**Selecting from crystals with the cubic Laves structure by density of states near the Fermi level**

Search over 14 crystals with the cubic Laves structure for a density of states near the Fermi level of 0.971 states/eV per atom, within 0.040 states/eV per atom. One PBE calculation per candidate, run in CP2K 2026.2.

From earlier calculations, the volume per atom of each candidate is known:

| candidate | volume per atom (Å³) |
|---|---|
| CaAl2 | 21.437 |
| ZrIr2 | 17.008 |
| LuAl2 | 19.292 |
| Ru2W | 15.078 |
| NbCo2 | 12.746 |
| Au2Bi | 22.028 |
| YRh2 | 18.034 |
| ZrCo2 | 13.725 |
| YAl2 | 20.307 |
| In2Bi | 29.934 |
| Ga2Pb | 23.845 |
| NaAu2 | 20.822 |
| CaPt2 | 19.102 |
| LaAl2 | 22.758 |

Earlier results for crystals with the cubic Laves structure show that those with a larger volume per atom mostly have a lower density of states near the Fermi level. This guides the choice of the next candidate.

1. Run 1, NbCo2: 1.644 states/eV per atom.
2. Above target. Next is YAl2, with a larger volume per atom of 20.307 Å³: 0.584 states/eV per atom.
3. Drawing a straight line through the last two results gives about 17.547 Å³ for the volume per atom. Of those left, YRh2 (18.034 Å³) is nearest: 0.601 states/eV per atom.
4. Too low. ZrCo2, whose volume per atom is 13.725 Å³, is smaller in volume per atom and gives 1.316 states/eV per atom.
5. Linear estimate: target near volume per atom 15.804 Å³. Ru2W, at 15.078 Å³, is closest among those left and gives 1.315 states/eV per atom.
6. To bring the value down, ZrIr2 is chosen for its larger volume per atom (17.008 Å³). Result: 0.957 states/eV per atom.

This crystal is the one that was looked for, and the search ends.